We want to find the biaxial strain in the (0001) plane at which AlInAs2 (R3m) has a volume per atom of 26.097 Å³, with a tolerance of 0.090 Å³. To do this, we run PBE calculations in GPAW 26.7.0 at several settings. Keep in mind that the search is limited to the settings -2.4, -1.2, 0, +1.2 and +2.4 %, because runs can only be carried out at these.

The first run, at 0 %, gives 26.344 Å³.

The result so far is too high. Since stretching a crystal usually gives it more volume, the next setting should lie on the side that corrects this, so we ran -1.2 %, which gave 25.882 Å³. No available setting gives a result within the tolerance. The neighbouring settings -1.2 % and 0 % bracket the target of 26.097 Å³, yet both miss it. Of the two, -1.2 % comes closest, at 25.882 Å³. Interpolating linearly between them, we would expect the target near -0.6 %.